The question is simple to state: what biaxial strain in the (0001) plane gives Si6PbC7 (R3m) a band gap of 1.275 eV, to within 0.008 eV? Calculations with GFN1-xTB in tblite 0.8.0 provide the answer. All structures come from an earlier relaxation with PBEsol. The settings at which I am able to carry out runs are -1.5, -1, -0.5 and 0 %.

A run at 0 % comes first, and it yields 1.327 eV. Since I began at an extreme setting and the value was too high, every remaining candidate lies on one side of it. I therefore move to -0.5 % and obtain 1.272 eV. This is within the tolerance, so the search ends here. If I interpolate between the runs, the value of exactly 1.275 eV lies at about -0.473 %.